The biaxial strain in the (100) plane at which ZrNb2MoN4 (Cm) reaches a target mean nearest-neighbour distance

We sought the biaxial strain in the (100) plane at which the mean nearest-neighbour distance of ZrNb2MoN4 (Cm) reaches 2.234 Å, within 0.001 Å, using PET-OMat-S calculations in UPET. No setting other than 0, +1, +2 and +3 % is accessible to the calculations.

The starting point was 0 %, which gave 2.222 Å. So far the result is too low. It is known that stretching a crystal usually moves its atoms apart. The search therefore moves to +1 %. There the value is 2.229 Å.

A straight line through the last two runs reaches the target at about +1.7 %. The nearest available setting is +2 %, which gave 2.236 Å. No available setting meets the tolerance. The results for +1 % and +2 %, two adjacent settings, lie on either side of 2.234 Å. The better of these is +2 %, giving 2.236 Å. Interpolating linearly between them, the target would be reached at about +1.7 %.